The aim is to find the biaxial strain in the (111) plane at which SrSnO3 (cubic perovskite) has a minimum direct gap of 1.944 eV, to within 0.040 eV. Runs are made with PBEsol in GPAW 26.7.0. Possible runs are restricted to the settings -1.5, 0, +1.5 and +3 %.

A first calculation at 0 % gives 2.270 eV. The result lies above the target. To find the direction, a second point is calculated at +1.5 %. It gives 1.917 eV. With this, the target 1.944 eV is met within the tolerance. The search is complete.